Here the search runs over crystals, not settings: 9 crystals of space group Fm-3m that contain niobium, each calculated in turn with PBEsol in the unnamed plane-wave code, until one has a bulk modulus of 202.6 GPa within 0.7 GPa. We start from the formation energy values of the candidates, which come from earlier calculations:

| candidate | formation energy (eV/atom) |
|---|---|
| SrCaNb2O6 | -2.872 |
| TaNb3 | -0.002 |
| Ta3Nb | 0.006 |
| K2NbRuO6 | -1.939 |
| ZrNbF6 | -2.955 |
| Nb6AlSnC2 | -0.218 |
| SrNb2PbO6 | -2.494 |
| Nb3W | -0.033 |
| Nb3Mo | -0.062 |

Among crystals of space group Fm-3m that contain niobium, a higher formation energy mostly goes with a higher bulk modulus, according to earlier results. This helps us choose. We start with TaNb3. Its bulk modulus comes out as 188.1 GPa. That is too low, so the next crystal should have a higher formation energy: Ta3Nb, with 0.006 eV/atom. It gives 202.2 GPa. This crystal meets the target within the tolerance, and the search ends after two runs.